Among 13 crystals that contain zirconium, we calculate the transverse speed of sound of one candidate at a time with WC in SIESTA, looking for one within 0.1 km/s of 4.0 km/s.

The mean atomic mass of every candidate is already known:

| candidate | mean atomic mass (u) |
|---|---|
| ZrRuTe (half-Heusler) | 106.63 |
| Zr2N2O (I4/mmm) | 45.29 |
| ZrO2 (P4_2/nmc) | 41.07 |
| ZrHfN2 (P4/mmm) | 74.43 |
| BaZrO3 (cubic perovskite) | 55.31 |
| ZrC (rock salt) | 51.62 |
| Ba2ZrPbO6 (P4/mmm) | 66.91 |
| Ba2ZrSnO6 (Fm-3m) | 58.06 |
| MgZrN2 (R-3m) | 35.89 |
| ZrZnCu2 (Heusler) | 70.92 |
| ZrAs (rock salt) | 83.07 |
| Sr2ZrPbO6 (P4/mmm) | 56.97 |
| ZrAs (P6_3/mmc) | 83.07 |

For crystals that contain zirconium, earlier results show that mean atomic mass and transverse speed of sound tend to move in opposite directions: a higher mean atomic mass mostly means a lower transverse speed of sound. We use this to pick the next candidate.

The first candidate is Ba2ZrSnO6, with a transverse speed of sound of 3.8 km/s. That is too low, so the next pick has a lower mean atomic mass: ZrC, at 51.62 u. It gives 5.1 km/s. A straight line through the last two results puts the target at a mean atomic mass of about 57.07 u. Of the crystals left, Sr2ZrPbO6 comes closest, at 56.97 u, and it gives 3.5 km/s. On a straight line through the last two results, the target falls at a mean atomic mass of about 55.30 u. So we try BaZrO3, the closest one left at 55.31 u, and get 4.0 km/s. This crystal fits the target of 4.0 km/s, and the search ends here.